Which of the single layers had the electron affinity we wanted

Among 11 single layers, we looked for a crystal whose electron affinity came to 4.67 eV, to within 0.05 eV, running PBEsol+D3(BJ) in GPAW for one candidate at a time. All the crystal structures had been relaxed beforehand with PBEsol, and those were the structures the calculations used.

The table below gave the band gap for every candidate, taken from earlier calculations.

| candidate | band gap (eV) |
|---|---|
| AgBr | 2.0 |
| NaAgBi2Cl8 | 1.4 |
| Na2SnH6O6 | 4.0 |
| Al2TeSe | 1.8 |
| Sb4Se5S | 1.0 |
| Na2SnH6Se6 | 1.9 |
| BiSb3Te6 | 0.8 |
| PbP | 0.6 |
| Ga2TeSe | 1.6 |
| AgBiCl4 | 1.4 |
| GaSe | 2.1 |

Among single layers, earlier results showed a larger band gap mostly going with a smaller electron affinity, and that guided which candidate we picked.

First up was GaSe. Its electron affinity was 3.50 eV.

With the result below the target, we chose BiSb3Te6, which had a smaller band gap at 0.8 eV, and got 4.13 eV.

To bring the value up, the next pick had a smaller band gap. It was PbP, whose band gap was 0.6 eV, and the result was 4.71 eV.

So this was the crystal we had been looking for.